For LaYAl2O6 (R32), the biaxial strain in the (0001) plane giving a volume per atom of 11.000 Å³, with a tolerance of 0.040 Å³, was searched for. The calculations were carried out at the MACE-MPA-0 level using MACE 0.3.16. No runs can be carried out except at -2.4, -1.2, 0, +1.2 and +2.4 %.

The first run, at -2.4 %, gave 10.434 Å³.
So far the result is too low. It is known that stretching a crystal usually gives it more volume. Accordingly, 0 % is chosen as the next setting, and 10.817 Å³ is obtained.
A linear estimate from the two most recent runs gives about +1.1 %. Since +1.2 % is the nearest available setting, it was used. The result was 11.014 Å³.
The target of 11.000 Å³ is thus met within the tolerance, and the search is ended after three runs.